Goal for NbP (I4_1md): find the biaxial strain in the (001) plane at which its density reaches 6.27 g/cm³, within 0.01 g/cm³. We calculate this with PBE in the unnamed plane-wave code. The available settings are limited to 0, +0.75, +1.5 and +2.25 %, and the answer must be sought among these.

The first run, at 0 %, gives 6.42 g/cm³.

+0.75 % is the next setting to try, since the current value is too high and stretching a crystal usually lowers its density. It comes out at 6.38 g/cm³.

The linear estimate says about +2.81 %. We ran the nearest available setting, +2.25 %, and got 6.27 g/cm³.

That matches 6.27 g/cm³ within the tolerance. Search finished.